# Selecting from crystals that contain scandium by volume per atom

The goal is a volume per atom of 12.0 Å³, within 0.4 Å³. We test 9 crystals that contain scandium one by one, using PBE in CP2K 2026.2. For each candidate, the known mean atomic mass is given below.

| candidate | structure | mean atomic mass (u) |
|---|---|---|
| ScAlAs2 | R-3m | 55.4 |
| ScZrPt4 | F-43m | 152.8 |
| LiScTe2 | R3m | 76.8 |
| ScCu2PS2 | I4/mmm | 44.5 |
| CuScO2 | P6_3/mmc | 35.1 |
| Sc2ZrAs2Se2 | Pmmm | 69.8 |
| ScAl2GaN4 | P-42m | 28.1 |
| Y2ScAlN4 | P-42m | 38.2 |
| YSc5InN7 | Cm | 37.6 |

Earlier results for crystals that contain scandium show that a higher mean atomic mass mostly goes with a larger volume per atom. This guides the choice. The first candidate is ScZrPt4. Its volume per atom comes out at 17.7 Å³. Since the value is too high, we try LiScTe2. Its mean atomic mass of 76.8 u is lower. The result is 34.1 Å³. The value for LiScTe2 moved away from the target. Thus mean atomic mass is not the only factor. We go on. Since the value is too high, we try ScAl2GaN4. Its mean atomic mass of 28.1 u is lower. The result is 11.9 Å³. This is the crystal sought. In total, three runs were made.